Among 12 crystals that contain magnesium, we want one with a Debye temperature of 236.02 K, accepting a deviation of up to 40.00 K. The candidates are run one by one with PBEsol in Quantum ESPRESSO. Below are the values of volume per atom for all candidates, as obtained in earlier calculations.

| candidate | structure | volume per atom (Å³) |
|---|---|---|
| MgCd2Te2Se | Cm | 31.7 |
| Mg3TiB8 | P6/mmm | 9.1 |
| Mg4H5F3 | Imm2 | 10.5 |
| Ca2MgSe3 | Immm | 23.6 |
| MgZn2O3 | I-4m2 | 11.8 |
| MgZnSeS | R3m | 22.4 |
| MgScB4 | Pmmm | 9.6 |
| MgCdSeS | P3m1 | 25.3 |
| MgCdC2O6 | R-3 | 10.3 |
| Mg2TeSe | P-4m2 | 29.6 |
| MgCdTe2 | P-4m2 | 33.8 |
| MgGa2GeN4 | I-4 | 11.5 |

Within crystals that contain magnesium, earlier results link a larger volume per atom to a lower Debye temperature in most cases. This relation shapes the choice of candidates.

The search begins with MgCdTe2, with a Debye temperature of 168.23 K. This falls short of the target. A candidate with a smaller volume per atom is needed, and MgCd2Te2Se, with a volume per atom of 31.7 Å³, gives 173.32 K. The target lies higher, so we went to a crystal with a smaller volume per atom: Mg2TeSe, at 29.6 Å³, which gives 207.25 K. This crystal is the one we were looking for, so the search stops here.